The question addressed is at which biaxial strain in the (0001) plane the mean nearest-neighbour distance of TiFeBi2O6 (R-3) reaches 2.0462 Å, within 0.0020 Å. This is answered by PBEsol calculations in VASP. Calculations can be carried out only at the following settings: -3, -1.5, 0, +1.5 and +3 %.

A first run was made at +1.5 %, giving 2.0708 Å. The result so far is too high. Given that stretching a crystal usually moves its atoms apart, the appropriate next setting is -1.5 %, and the value obtained with it is 2.0474 Å. The tolerance is met, so the search is ended here.